# LiMnAs (P4/nmm): solving for the thickness of a film with (100) faces at a wanted net spin moment per atom

Target: net spin moment per atom of LiMnAs (P4/nmm) equal to 1.088 μB within 0.020 μB, varying thickness of a film with (100) faces. Method PBEsol, code GPAW. There are no runs outside 3.8, 5.7, 7.6 and 9.6 Å, so intermediate settings cannot be checked.

Starting at 9.6 Å gives 0.724 μB.
Result of the first run is too low, and it was taken at the outermost setting. The search therefore continues on the only side left, with 5.7 Å, giving 0.858 μB.
The change was in the right direction but too small. A run at 3.8 Å gives 1.095 μB.
The target was 1.088 μB, and this result is within the tolerance, which ends the search.